Search over pressure for Ba2NbBiO6 (P4/mmm). Target mean nearest-neighbour distance: 2.2097 Å within 0.0030 Å. Each run is a PET-MAD-S 1.6 calculation in UPET 0.3.1. Calculations can be done for 0, 4, 8, 12 and 16 GPa and for no other settings.

At 0 GPa, the first calculation gives 2.2507 Å. Current value: too high. Since pressure usually brings the atoms closer together, the search moves toward 4 GPa. The run at 4 GPa gives 2.2325 Å. By a straight line through the last two results, the target lies near 9.0 GPa. 8 GPa is the closest setting available. It yields 2.2157 Å. The change was in the right direction. A further step to 16 GPa gives 2.1869 Å. The results at 8 GPa and 16 GPa lie on either side of the target. 12 GPa sits between them and gives 2.2006 Å. The target 2.2097 Å lies between the results for 8 GPa and 12 GPa. These two are neighbours among the available settings. Both results are outside the tolerance. The closest is 8 GPa, at 2.2157 Å. Linear interpolation puts the target at about 9.6 GPa.